**Finding the strain along [0001] under uniaxial stress that gives La2Lu2Y2O9 (P3m1) a chosen density**

The aim is to find the strain along [0001] under uniaxial stress giving La2Lu2Y2O9 (P3m1) a density of 7.275 g/cm³, accurate to 0.008 g/cm³. Each run is a MACE-MPA-0 calculation in MACE 0.3.16. We can run calculations at -2.4, -1.2, 0, +1.2 and +2.4 % and at no other settings.

The first run, at 0 %, gives 7.321 g/cm³.
The value so far is too high. Since stretching a crystal usually lowers its density, the next run moves to +1.2 %, which gives 7.279 g/cm³.
The result lies within the tolerance, which ends the search after two runs.